**Finding the biaxial strain in the (100) plane that gives SiGe4 (C2/m) a target volume per atom**

Calculations with PBE in GPAW 26.7.0 are used to find out at which biaxial strain in the (100) plane the volume per atom of SiGe4 (C2/m) equals 23.467 Å³, to within 0.060 Å³. The set of settings for which runs can be carried out is fixed to -1.6, -0.8, 0, +0.8 and +1.6 %.

A first run is made at 0 %. It gives 23.181 Å³. The next setting follows from the fact that stretching a crystal usually gives it more volume. Since the value so far is too low, the run is made at +0.8 %, and the result is 23.470 Å³. The search is complete after two runs, because this value is within the tolerance. From an interpolation between the calculated runs, the value of exactly 23.467 Å³ corresponds to about +0.792 %.